### A target elastic constant C13 among crystals that contain calcium

Which of 16 crystals that contain calcium has an elastic constant C13 of 51.3 GPa, within 3.0 GPa? We calculate the elastic constant C13 for one candidate at a time, with LDA in VASP. Earlier calculations give the mean nearest-neighbour distance of each candidate. The table lists them.

```
candidate    structure  mean nearest-neighbour distance (Å)
BaCaSn2O6       P4/mmm                                 2.17
Ca2ZrTiS2O4       I4mm                                 2.10
SrCaO2            R-3m                                 2.43
Ca2PI             R-3m                                 2.91
Ca2AsI            R-3m                                 2.96
BaCaCl2F2         P4mm                                 2.59
Ca2ZrSnO6       P4/mmm                                 2.17
CaClF           P4/nmm                                 2.49
Ca2MgO3          P-3m1                                 2.25
BaCaHf2O6       P4/mmm                                 2.19
Ca2ZrPbO6       P4/mmm                                 2.21
SrCaS2            R-3m                                 2.85
CaNbSO2         P4/mmm                                 2.23
BaCa2As2         P-3m1                                 2.99
CaZnO2            P3m1                                 2.00
Ca2TaAlO6       P4/mmm                                 2.01
```

Earlier data on crystals that contain calcium show a trend. Those with a larger mean nearest-neighbour distance mostly have a lower elastic constant C13. We let this trend guide the search.

1. First we calculate CaClF. We get 54.9 GPa.
2. Above the target. Next comes BaCaCl2F2, with a larger mean nearest-neighbour distance of 2.59 Å. It gives 51.1 GPa.

This crystal fits the target of 51.3 GPa. We end the search here.